The aim of this numerical experiment is to find, among 11 films with (010) faces that contain tin, one whose work function is 3.900 eV within 0.030 eV. The work function is calculated with PBE in the unnamed code, one candidate at a time. Values of the mean nearest-neighbour distance from earlier calculations are available for all candidates and are listed below.

```
candidate	crystal structure	film	mean nearest-neighbour distance (Å)
Cu2Au2SiSn3(010)	–	11 Å, Si at the surface	2.6042
AuPtSn8(010)	C222	17.6 Å	2.8222
Cu2Au2Sn3Pb(010)	–	11 Å, Pb at the surface	2.6838
Nb2VSn(010)	Ama2	7.3 Å	2.5723
In4AuPdSn4(010)	–	12 Å, In at the surface	2.8369
CuSn4(010)	Ccce	18.1 Å	2.7778
InSn(010)	Cmme	9.3 Å	3.2516
Ga4AuPtSn4(010)	–	12 Å, Ga at the surface	2.7401
InCu2Au2Sn3(010)	–	11 Å, In at the surface	2.6721
Si3Ge4Sn2C(010)	Imm2	6.0 Å	2.3716
Si3Ge4SnPbC(010)	Cm	5.8 Å	2.2965
```

The choice of candidate follows a trend seen in earlier results for films with (010) faces that contain tin: where the mean nearest-neighbour distance is larger, the work function is mostly smaller.

The search starts with Cu2Au2Sn3Pb(010), whose work function is calculated to be 4.091 eV. This is too high, so the next candidate should have a larger mean nearest-neighbour distance. We choose In4AuPdSn4(010), whose mean nearest-neighbour distance is 2.8369 Å, and obtain 3.948 eV. Because the last result is too high, we move to InSn(010), whose mean nearest-neighbour distance of 3.2516 Å is larger. The calculation yields 3.917 eV. This lies within the tolerance around the target of 3.900 eV, so this crystal is the one sought, found after three runs.